The mean nearest-neighbour distance of Cd2SeS (P-4m2) is to be brought to 2.5536 Å, within 0.0010 Å, by choosing the biaxial strain in the (001) plane. The calculations use VASP with PBEsol. Calculations can be done at -3, -1.5, 0, +1.5 and +3 % and at no other setting.

A first calculation at 0 % yields 2.5607 Å. It is known that stretching a crystal usually moves its atoms apart. With the current value too high, the search continues at -1.5 %, which yields 2.5535 Å. With this value the target of 2.5536 Å is met, and no further run is needed. Between the runs, an interpolation gives about -1.48 % as the setting for exactly 2.5536 Å.